This search asks which shear strain between [001] and [110] gives MgO (rock salt) a minimum direct gap of 6.46 eV, with a tolerance of 0.01 eV. The answer comes from a series of calculations with HSE06@PBE in GPAW. The structures used here were not relaxed with the same method but had been relaxed beforehand with PBEsol. Only 0, +1.5, +3 and +4.5 % are available as settings for the runs, and any answer must be chosen from among them.

We begin with a first run at +1.5 %, which gives 6.41 eV.

So far the result is too low. With only one point we do not know which way the setting should move, so a second run at +4.5 % follows, giving 6.28 eV.

A linear estimate from the last two runs points to roughly +0.3 %. The nearest setting we can use is 0 %, which gives 6.47 eV.

That result is close enough to the target, 6.46 eV, and the search ends after three runs.